In this exercise I search 11 crystals that contain antimony for an effective electron mass of 0.10 mₑ, within 0.01 mₑ, calculating one candidate at a time with r2SCAN in VASP. For the structures themselves I relied on a prior relaxation with r2SCAN+D3(BJ). From earlier calculations I already know the band gap of every candidate:

```
candidate            band gap (eV)
Bi2Sb2Te5Se (R3m)              0.5
Sb8Te5SeS6 (Pm)                0.6
BiSbTe2Se (P2/m)               0.3
Sb2Te2S (Cm)                   0.6
Bi2Sb4Te3Se6 (C2/m)            0.6
Sb4Se3S3 (P2_1/m)              1.0
BiSbTe2Se (Pm)                 0.4
Sb4Te2SeS3 (Pm)                0.5
Sb8TeSe5S6 (Pm)                0.9
BiSbS3 (Cm)                    1.2
Sb4Te3S3 (P2_1/m)              0.6
```

For crystals that contain antimony, a larger band gap has mostly gone with a larger effective electron mass in earlier results, and this guides my choice.

I begin the search with Sb8Te5SeS6 and obtain 0.29 mₑ. The result is above the target. I therefore choose BiSbTe2Se (P2/m), with a smaller band gap of 0.3 eV, and get 0.10 mₑ. This is the crystal I was after, which ends the search.